## Which of the crystals of space group Cm that contain oxygen has the wanted effective electron mass

I was looking for one among 10 crystals of space group Cm that contain oxygen with an effective electron mass of 0.14 mₑ, to within 0.01 mₑ. Each candidate was calculated in turn in CP2K 2026.2 using LDA. The crystal structures had been relaxed with r2SCAN before these calculations.

The band gap of each candidate was already known from earlier calculations:

```
candidate       band gap (eV)
Sc2Al3InCd3O12           1.77
ScGaO3                   2.74
LaSc3Bi2O9               2.14
MgZn4CdO6                0.66
Mg3ScAl3In2O12           2.94
Zn5CdO6                  0.35
LaY5Al2O12               4.30
Mg4ZnCdO6                1.73
CaMg2ZnCd2O6             1.15
Mg3Sc2Al3InO12           3.56
```

In earlier results for crystals of space group Cm that contain oxygen, the effective electron mass was mostly larger when the band gap was larger, which I used to pick the next candidate.

1. First I calculated LaY5Al2O12. Its effective electron mass was 0.49 mₑ.
2. Too high, so I moved to a smaller band gap and tried ScGaO3, whose band gap is 2.74 eV. The result was 0.43 mₑ.
3. That was too high, so I took a crystal with a smaller band gap next: CaMg2ZnCd2O6, with a band gap of 1.15 eV. It gave 0.23 mₑ.
4. A linear estimate from the previous two results put the target at a band gap near 0.43 eV. Next was Zn5CdO6, whose band gap of 0.35 eV was the closest left, and it came out at 0.08 mₑ.
5. From a linear estimate based on the last two results, the target corresponded to a band gap of roughly 0.67 eV. The closest remaining candidate was MgZn4CdO6, at 0.66 eV, which gave 0.14 mₑ.

That matched the target of 0.14 mₑ within the tolerance, which made this crystal the answer.